Strain along [100] under uniaxial stress as a means of setting the uniaxial stress of CuAg5Sn2 (Pmm2)

The question addressed here is what strain along [100] under uniaxial stress gives CuAg5Sn2 (Pmm2) a uniaxial stress of 0.78 GPa, allowing a deviation of 0.20 GPa. It is answered by calculations with PBE in the unnamed code. Results can be obtained at -3, -1.5, +1.5 and +3 %, but not at intermediate or further settings.

The search begins at +3 %, where the result is 1.63 GPa.

So far the value is too high. It is known that more stretching needs more tensile stress. The search therefore continues with +1.5 %, and the result is 0.84 GPa.

The tolerance is satisfied with this run, which concludes the search after two runs.